Which of 11 films with (110) faces has an ionisation energy of 4.448 eV (tolerance 0.100 eV)? Candidates are evaluated sequentially with LDA in GPAW. Input structures were relaxed with r2SCAN in a separate step.

From earlier calculations, the candidates have the following band gaps:

<table>
<tr><th>candidate</th><th>crystal structure</th><th>film</th><th>band gap (eV)</th></tr>
<tr><td>ZnS(110)</td><td>zinc blende</td><td>11.4 Å</td><td>2.20</td></tr>
<tr><td>HgTe(110)</td><td>zinc blende</td><td>13.8 Å</td><td>0.33</td></tr>
<tr><td>InAs(110)</td><td>zinc blende</td><td>17.2 Å</td><td>0.33</td></tr>
<tr><td>AlPO4(110)</td><td>C222_1</td><td>10.2 Å</td><td>5.16</td></tr>
<tr><td>HfSnS4(110)</td><td>Imma</td><td>5.1 Å</td><td>1.09</td></tr>
<tr><td>YPO4(110)</td><td>I4_1/amd</td><td>12.2 Å</td><td>4.74</td></tr>
<tr><td>SiGe(110)</td><td>zinc blende</td><td>15.9 Å, H-capped</td><td>0.88</td></tr>
<tr><td>TiCoBi(110)</td><td>half-Heusler</td><td>10.5 Å</td><td>0.21</td></tr>
<tr><td>AlAs(110)</td><td>–</td><td>12 Å, As at the surface</td><td>1.02</td></tr>
<tr><td>InCuSe2(110)</td><td>I-42d</td><td>8.1 Å</td><td>0.61</td></tr>
<tr><td>PbTe(110)</td><td>rock salt</td><td>13.7 Å</td><td>0.75</td></tr>
</table>

For films with (110) faces, a higher ionisation energy is mostly found together with a larger band gap, according to earlier results. Candidates are chosen accordingly.

The first candidate, AlPO4(110), gives an ionisation energy of 8.342 eV.

The next candidate, TiCoBi(110), has a smaller band gap of 0.21 eV, chosen because the last result was too high. Its result is 4.455 eV.

This crystal is therefore identified as the one sought, and no further candidates are examined.